For 10 crystals that contain germanium, the question is which one has a density of 3.7 g/cm³ within 0.2 g/cm³. Runs use PBE with Quantum ESPRESSO, one crystal at a time. Each candidate with its known mean atomic mass:

| candidate | mean atomic mass (u) |
|---|---|
| NbGe2Sn (P3m1) | 89 |
| NbGe2 (P6_222) | 79 |
| Sc2GeTe4 (I-4m2) | 96 |
| Ru4SiGe (P-6m2) | 84 |
| V12Si2GeSn (Fm-3) | 54 |
| GeSnO4 (Pmn2_1) | 43 |
| Si3Ge2C (I-4m2) | 40 |
| Si2GeP4 (P2_1/m) | 36 |
| Ti2TaRu3Ge3 (Amm2) | 89 |
| Si5Ge3C2 (I-4m2) | 38 |

Earlier results for crystals that contain germanium show that those with a higher mean atomic mass mostly have a higher density. This trend guides the choice of candidates, and it applies only to crystals that contain germanium. The search begins with Si2GeP4, whose density comes out at 2.7 g/cm³. The result falls short of the target. Next is GeSnO4, whose mean atomic mass is higher at 43 u, and it gives 6.3 g/cm³. The last two results, joined by a straight line, point to a mean atomic mass of about 38 u. Of the remaining crystals, Si5Ge3C2 (38 u) is nearest, with 3.8 g/cm³. The result for Si5Ge3C2, 3.8 g/cm³, meets the target.